This search looked for a crystal among 9 phosphorus-doped crystals with a substitution energy of 10.28 eV, within 0.30 eV. The substitution energy was computed one candidate at a time, with r2SCAN+D4 in the unnamed code. Earlier calculations had given the change in volume per atom for each candidate, as shown in the following table.

```
candidate    crystal structure                     defect  change in volume (%)
MgO                  rock salt  P-doped, cell of 32 atoms                   7.3
ZnO                  rock salt  P-doped, cell of 54 atoms                   2.7
BaAl2Se2S2                Cccm  P-doped, cell of 28 atoms                   0.4
Bi2Te2S                   R-3m  P-doped, cell of 35 atoms                  -2.2
Ca3SiO                    Imma  P-doped, cell of 30 atoms                   7.1
InN                   wurtzite  P-doped, cell of 48 atoms                  -1.6
AlAgO2                    R-3m  P-doped, cell of 52 atoms                   2.9
Zn2In2S5                   R3m  P-doped, cell of 36 atoms                   0.3
Sr2Ca2BiSbO               I4mm  P-doped, cell of 35 atoms                  -1.9
```

Since earlier results for phosphorus-doped crystals mostly paired a larger change in volume per atom with a higher substitution energy, this was used to decide which candidate to try. The first calculation was for P-doped BaAl2Se2S2, and the result was 3.13 eV. Because the result was too low, the search turned to a larger change in volume per atom. P-doped MgO, with a change in volume per atom of 7.3 %, gave 10.29 eV. This matched the target of 10.28 eV, and the search was stopped.